The 9 crystals of the WC type are searched for a minimum optical phonon frequency of 288.6 cm⁻¹, within 10.0 cm⁻¹, by calculating one candidate at a time with MACE-MPA-0 in MACE 0.3.16. The table lists the mean nearest-neighbour distance of each candidate, as obtained in earlier calculations.

| candidate | mean nearest-neighbour distance (Å) |
|---|---|
| MoSb | 2.714 |
| WP | 2.458 |
| YTe | 3.107 |
| CrC | 2.029 |
| CoPt | 2.654 |
| TmSc | 3.327 |
| HfS | 2.607 |
| CuIr | 2.650 |
| VC | 2.122 |

For crystals of the WC type, earlier results link a larger mean nearest-neighbour distance mostly to a lower minimum optical phonon frequency. The search uses this to choose candidates.

HfS comes first and gives 240.8 cm⁻¹.

Too low. Next is WP, whose mean nearest-neighbour distance is smaller at 2.458 Å, giving 290.2 cm⁻¹.

With the result inside the tolerance of the target, this crystal is the one sought. The search took two runs.